At which share of Pb replaced by Hf does the mean nearest-neighbour distance of PbO2 (rutile) reach 2.1237 Å, within 0.0100 Å? Calculations with SCAN+rVV10 in VASP 6.6.1 answer this. The choice is limited to 0, 25, 50, 75 and 100 %, since these are the only settings at which runs can be made.

The first run, at 50 %, gives 2.0811 Å. This lies below the target. To see which way the value moves, a second run is made at 25 %, which gives 2.1000 Å. Moving on in the same direction, the next run at 0 % gives 2.1569 Å. Between 0 % and 25 %, two neighbouring settings, the result passes the target of 2.1237 Å, yet neither run lands within the tolerance. The best available setting is 25 %, which gives 2.1000 Å. Joining the two results with a straight line suggests about 15 %.